## Finding a crystal with the right change in volume per atom among point defects in crystals that contain sulfur

The task is to find, among 14 point defects in crystals that contain sulfur, a crystal with a change in volume per atom of −5.6 %, to within 0.2 %, calculating one candidate at a time with PBE+D3(BJ) in VASP 6.6.1.

From earlier calculations we already know the distance to the site's neighbours of each candidate, which is listed here:

```
candidate   crystal structure                                                                defect  mean distance to neighbours (Å)
Mo4TeSe5S2               P3m1                                            Cl-doped, cell of 36 atoms                             2.50
HfS2                CdI2 type                       16.7% N, +3% biaxial strain in the (0001) plane                             2.05
ReMo3Se4S4                 Pm                                                              12.5% Br                             2.82
Ga4Te3S                  P3m1                                            Bi-doped, cell of 32 atoms                             2.71
TiMoTe2S2               P-6m2                                             P-doped, cell of 24 atoms                             2.38
NbWS4                   P-6m2                                            Cr-doped, cell of 24 atoms                             2.34
VWS4                    P-6m2                                                              6.25% Br                             2.54
Sn2TeSeS2                P3m1    Sb-doped, −2% biaxial strain in the (0001) plane, cell of 24 atoms                             2.96
TaNbSe3S                 P3m1                                            Sb-doped, cell of 24 atoms                             2.76
MoTeS                   P-3m1                                            Sb-doped, cell of 24 atoms                             2.77
WMoSe2S2                 P3m1  Cl-doped, +1.5% biaxial strain in the (0001) plane, cell of 24 atoms                             2.51
Sn4Se5S3                   Cm                                                                25% Bi                             2.84
Sn4Se3S5                   Pm                                            Bi-doped, cell of 24 atoms                             3.10
Ga2In2Se3S               P3m1                                            Cl-doped, cell of 32 atoms                             2.64
```

We lean on earlier results for point defects in crystals that contain sulfur here, which show that those with a larger distance to the site's neighbours mostly also have a larger change in volume per atom. Our first pick is Sb-doped MoTeS. It comes out at −0.7 %. We're above the target, so we pick Cr-doped NbWS4, whose distance to the site's neighbours of 2.34 Å is smaller. That gives −2.0 %. The result is too high, so a crystal with a smaller distance to the site's neighbours comes next: HfS2 with 16.7% N, with a distance to the site's neighbours of 2.05 Å. It gives −5.7 %. This is the one we wanted, and the search ends after three runs.